### Search for a target elastic constant C12 among crystals that contain germanium

The aim was to find which of 10 crystals that contain germanium has an elastic constant C12 of 39.86 GPa, within 4.00 GPa. Candidates were calculated one after another using SevenNet-0 in SevenNet. The volume per atom of each candidate is known from earlier calculations and is listed below.

| candidate | structure | volume per atom (Å³) |
|---|---|---|
| TlAgGe2O6 | R-3 | 14.8 |
| Mg2GeSnO6 | R3 | 10.9 |
| GeSn2 | fluorite | 28.2 |
| Zr4AlGeC2 | P-6m2 | 17.3 |
| Co3Pt2Si3Ge2 | P3m1 | 15.3 |
| Co3W3Si2Ge | P-6 | 13.1 |
| ThPd2Ge2 | I4/mmm | 19.3 |
| Ge5SnPb4 | I-4m2 | 33.1 |
| ScAgGe2O6 | R-3 | 14.2 |
| Sc2Al2GeC2 | R3m | 16.3 |

Among crystals that contain germanium, a larger volume per atom mostly goes with a lower elastic constant C12, according to earlier results. We use this to guide the search.

The first candidate was Ge5SnPb4, with an elastic constant C12 of 34.94 GPa.

To raise the result, the next candidate needed a smaller volume per atom. ThPd2Ge2, with 19.3 Å³, gave 89.73 GPa.

With the result above the target, we turned to GeSn2, whose volume per atom of 28.2 Å³ is larger. It yielded 37.37 GPa.

It is therefore the crystal that was looked for. The search required three runs.